**Finding the biaxial strain in the (0001) plane that gives MnCoO3 (R-3) a chosen in-plane stress**

The aim is to find the biaxial strain in the (0001) plane that brings the in-plane stress of MnCoO3 (R-3) to 2.163 GPa, to within 0.500 GPa. Each run is a calculation with PBEsol in VASP. Calculations are available only at -1.6, -0.8, +0.8 and +1.6 %.

At -1.6 %, the first calculation gives -5.011 GPa. So far the value is too low. It is known that more stretching needs more tensile stress, and this points to -0.8 % as the next setting. The calculation there gives -2.490 GPa. The last two runs, joined by a straight line, point to about +0.68 %. The nearest setting on offer is +0.8 %. It gives 2.480 GPa. Since the value is now within the tolerance, no further runs are needed. The search took three runs in all.